# A search of films with (010) faces that contain boron for a specified work function

We search among 9 films with (010) faces that contain boron for a crystal with a work function of 4.06 eV, within 0.08 eV. We calculate the work function for one candidate at a time with r2SCAN in the unnamed plane-wave code. The following table collects the mean nearest-neighbour distance of each candidate as obtained in earlier calculations.

| candidate | crystal structure | film | mean nearest-neighbour distance (Å) |
|---|---|---|---|
| Ti2BC(010) | P2_1/m | 9.1 Å | 1.9855 |
| ScNb2VB4(010) | Amm2 | 8.3 Å | 2.0417 |
| ThReB4(010) | Cmmm | 4.8 Å | 2.0352 |
| Fe2CoNi3B6(010) | – | 9 Å, Co at the surface | 1.9217 |
| LuRuB4(010) | Pbam | 11.4 Å | 1.9456 |
| ThWB4(010) | Cmmm | 9.6 Å | 2.0430 |
| TiNbB2(010) | Amm2 | 9.8 Å | 2.0599 |
| FeNiB2(010) | – | 9 Å, Fe at the surface | 1.9174 |
| Lu2AlGaB8(010) | Amm2 | 4.6 Å | 1.9512 |

The choice of candidates follows a trend seen in earlier results for films with (010) faces that contain boron. In these, a larger mean nearest-neighbour distance usually comes with a smaller work function.

The search begins with Fe2CoNi3B6(010), which yields 5.18 eV. Since the result is too high, the next candidate has a larger mean nearest-neighbour distance. Ti2BC(010) (1.9855 Å) gives 3.81 eV. To bring the value up, we move to Lu2AlGaB8(010), which has a smaller mean nearest-neighbour distance (1.9512 Å). Its result is 4.09 eV. This makes it the crystal sought, and the search stops here.